Crystals of space group R3m with a prescribed elastic constant C11

Search among 10 crystals of space group R3m for an elastic constant C11 of 212 GPa, within 10 GPa. Each candidate is calculated separately with PET-OMat-S, using UPET 0.3.1.

For each candidate, the volume per atom is already available from previous calculations:

| candidate | volume per atom (Å³) |
|---|---|
| Ga5Sb4As | 28.78 |
| ZrHfNi2Sn2 | 19.09 |
| W3Mo4 | 16.42 |
| Y2Sc2InN5 | 13.08 |
| YScAl2N4 | 10.75 |
| SrAsH | 22.63 |
| Al5B2N7 | 9.35 |
| MgBe3Se2S2 | 17.93 |
| TaNbCo9W | 11.87 |
| WMoGe | 16.00 |

In earlier results for crystals of space group R3m, the volume per atom and the elastic constant C11 mostly move in opposite directions: a larger volume per atom, a lower elastic constant C11. This trend guides the search among the candidates. The first candidate is SrAsH. Its elastic constant C11 comes out at 59 GPa. Too low, so a smaller volume per atom is chosen: WMoGe, at 16.00 Å³. Result: 216 GPa. This crystal meets the target 212 GPa within the tolerance, so it is the one sought. The search ends after two runs.